This section concerns the biaxial strain in the (001) plane needed for the strain normal to the plane of MgZn2Be2O5 (Cm) to reach 3.0 %, within a tolerance of 0.4 %. I ran PBEsol calculations in VASP 6.6.1 at successive settings. Calculations can be carried out only at the following settings: -3, -1.5, +1.5 and +3 %.

I started the search at −1.5 %, which gave 2.0 %. Given that a crystal that is stretched in a plane usually gets thinner across it, and that the value so far was too low, the appropriate next setting was −3 %. At this setting I found 3.9 %. Neither −3 % nor −1.5 % brought the result within the tolerance, although these adjacent settings bracket the target of 3.0 %. The best of the two is −3 %, at 3.9 %. By linear interpolation, the target would be met at approximately −2.3 %.